Finding the biaxial strain in the (001) plane at which NiPdGe2 (Pmn2_1) attains a chosen volume per atom

Using PET-OMat-S in UPET, I searched for the biaxial strain in the (001) plane at which the calculated volume per atom of NiPdGe2 (Pmn2_1) equals 15.312 Å³ to within 0.010 Å³. Calculations can be carried out only at the following settings: -0.75, 0, +0.75 and +1.5 %.

My first run used +1.5 % and gave a value of 15.389 Å³. It is known that stretching a crystal usually gives it more volume. As my value so far was too high, I moved to 0 %, where the calculation gave 15.222 Å³. From a linear estimate through the last two points, the target should lie at roughly +0.81 %. I chose +0.75 % as the nearest available setting, which gave 15.306 Å³. This meets the target: at +0.75 % the value is 15.306 Å³, reached after three runs.